Finding the thickness of a film with (11-20) faces that gives In4AsP3 (P3m1) a chosen ionisation energy

At which thickness of a film with (11-20) faces does the ionisation energy of In4AsP3 (P3m1) reach 5.637 eV, within 0.020 eV? We answer this with r2SCAN calculations in the unnamed plane-wave code. The setting must come from the list 4.2, 6.3, 8.4 and 10.5 Å, as these are the only values at which a run is possible.

We begin at 10.5 Å and obtain 5.436 eV. The search begins at one end of the available settings. The result lies below the target, which points the search inward. The run with 8.4 Å follows and gives 5.533 eV. The previous step moves toward the target but stops short of it. A run further on, at 6.3 Å, returns 5.626 eV. This lies within the tolerance, and the search ends after three runs.